For Ti2Si3C5 (P3m1), which pressure gives a minimum direct gap of 1.12 eV? A result within 0.01 eV counts. We find out with PBE in Quantum ESPRESSO. The structures used here come from an earlier relaxation with PBEsol. Pick from 0, 5, 10 and 20 GPa. Those are the only settings we can run.

At 10 GPa, the first run gives 1.18 eV.

The result is too high. To see which way to go, we need a second run. At 20 GPa we get 1.12 eV. The search ends here, after two runs, since this result meets the target within the tolerance.